**Finding a given formation energy among crystals of space group Pmm2**

The aim is to identify, among 11 crystals of space group Pmm2, a crystal with a formation energy of 0.422 eV/atom within 0.100 eV/atom, calculating the formation energy of one candidate after another with PBEsol in VASP 6.6.1. For each candidate, the table gives the mean atomic mass, which is known in advance.

```
candidate,mean atomic mass (u)
ZrHfGe2O6,51.10
MnFe2Ni8Pt,69.27
LuZrTaV,124.52
Sn4TeSe2S,99.06
Ta3NbS10,68.31
Al4Ni2CuIr,60.13
Cd2Hg2Te2SeS,124.03
InNi3Au3Sn,125.06
SrHfTiPbO6,61.72
SrTi2PbO6,48.65
Ba2VCoO6,48.05
```

Among crystals of space group Pmm2, a higher mean atomic mass has generally gone together with a higher formation energy in earlier results, which helps to decide which candidate to try.

First to be calculated is ZrHfGe2O6, which comes out at −2.378 eV/atom.

The value is too low, which points to a higher mean atomic mass. The next choice, LuZrTaV at 124.52 u, yields 0.375 eV/atom.

The calculation for LuZrTaV gives 0.375 eV/atom, close enough to 0.422 eV/atom. In all, two runs were needed.